To find a maximum zone-centre phonon frequency without LO shift of 170.58 cm⁻¹, within 10.00 cm⁻¹, among 12 crystals of the WC type, I ran PBE calculations in VASP for one candidate after another. From earlier calculations, the bulk modulus is already available for all candidates:

```
candidate,bulk modulus (GPa)
TaP,201.94
VN,332.39
MoP,219.30
CoCu,166.84
CuIr,234.83
WP,241.32
YTe,59.89
MoN,347.61
TaN,339.25
CoAg,127.32
NiPd,171.04
HfMn,94.88
```

As a guide, earlier results for crystals of the WC type suggest that a higher bulk modulus usually goes with a higher maximum zone-centre phonon frequency without LO shift, and candidates are chosen on that basis.

The first candidate is TaP, with a calculated maximum zone-centre phonon frequency without LO shift of 358.09 cm⁻¹.

That is too high, so the next candidate should have a lower bulk modulus: HfMn, at 94.88 GPa. It gave 175.36 cm⁻¹.

This crystal is therefore the one that was sought.